The aim is a maximum atomic spin moment of 2.16 μB for AlFe3Mo3Ge (Pm), within 0.01 μB, by changing the biaxial strain in the (010) plane. Each setting was calculated with PBEsol, using VASP. The crystal structures themselves had been relaxed beforehand with a different method, PBE. Keep in mind that we can only run the calculations at 0, +0.8, +1.6 and +2.4 %, so the answer has to be one of those settings.

Starting at +1.6 %, the value is 2.23 μB. That lies above the target, and from one run there is no way to know the right direction. So I checked +0.8 %, and it gives 2.19 μB. The last two points, joined by a straight line, hit the target at about +0.20 %. The nearest setting to that is 0 %, which comes out at 2.16 μB. Since this is within the tolerance, the search is finished, with three runs in total.

Below are all the runs described above, listed in the order I made them.

\begin{tabular}{lr}
\hline
strain (\%) & max. spin moment of an atom (μB) \\
\hline
1.6 & 2.23 \\
0.8 & 2.19 \\
0 & 2.16 \\
\hline
\end{tabular}